Goal: among 9 single layers that contain nitrogen, find one whose ionisation energy is 5.319 eV within 0.050 eV. Calculations use PBE+D3(BJ) in GPAW, one crystal at a time. For each candidate, the mean nearest-neighbour distance is known from earlier calculations:

| candidate | mean nearest-neighbour distance (Å) |
|---|---|
| In2NCl | 2.1985 |
| HfNCl | 2.2869 |
| NbAlBr2N2 | 2.1897 |
| ZrSnN2Cl2 | 2.3122 |
| ZrHfN2Cl2 | 2.3235 |
| TiBrN | 2.2022 |
| HfTiN2Cl2 | 2.2087 |
| ZrTiN2Cl2 | 2.2305 |
| GaN | 1.8849 |

In single layers that contain nitrogen, a higher ionisation energy mostly goes with a larger mean nearest-neighbour distance, according to earlier results. This guides the search.

We start with NbAlBr2N2, which gives 5.514 eV. The value is above the target. We move to a smaller mean nearest-neighbour distance and try GaN (1.8849 Å), which gives 5.320 eV. This crystal is the one we were looking for.